Among 10 crystals of space group Pna2_1, we seek one with a density of 2.145 g/cm³ within 0.100 g/cm³. The density is calculated for one candidate at a time with PET-OMat-S in UPET. The candidates and their known mean atomic mass are listed as follows.

| candidate | mean atomic mass (u) |
|---|---|
| SiO2 | 20.0 |
| CdP2 | 58.1 |
| MgGeN2 | 31.2 |
| MgGeAs2 | 61.7 |
| MgGeSb2 | 85.1 |
| VWC | 82.3 |
| LiGaS2 | 35.2 |
| ZnGeN2 | 41.5 |
| MgGeP2 | 39.7 |
| MgSiP2 | 28.6 |

Among crystals of space group Pna2_1, previous calculations indicate that a higher mean atomic mass generally accompanies a higher density, and the selection is made accordingly. The search starts with MgGeP2, which gives 2.913 g/cm³. This result is too high, so a crystal with a lower mean atomic mass is chosen next: LiGaS2, with a mean atomic mass of 35.2 u. It gives 2.845 g/cm³. The value lies above the target. The next candidate, MgSiP2, has a lower mean atomic mass of 28.6 u and gives 2.227 g/cm³. Its result meets the target of 2.145 g/cm³, so this is the crystal that was looked for.